The task is to find, among 9 crystals of space group R-3m, one with a volume per atom of 9.66 Å³ to within 0.60 Å³. I run MACE-MPA-0 in MACE 0.3.16 for one candidate after another. I start from the known mean atomic mass of the candidates, listed here.

| candidate | mean atomic mass (u) |
|---|---|
| Sn4As3 | 99.94 |
| GePb4 | 180.29 |
| BaSrO2 | 64.24 |
| YSc2AlN4 | 32.73 |
| TiTa | 114.41 |
| TiNbCo4 | 62.75 |
| NaAlO2 | 20.49 |
| Zr3NbC4 | 51.83 |
| Fe3Ni2 | 56.98 |

Among crystals of space group R-3m, a higher mean atomic mass has mostly gone with a larger volume per atom in earlier results, and this guides my choice.

For BaSrO2, the first candidate, the volume per atom comes out as 19.61 Å³.

Above the target. A crystal with a lower mean atomic mass comes next, NaAlO2 with 20.49 u, giving 9.80 Å³.

This meets the target: NaAlO2 has 9.80 Å³, found in two runs.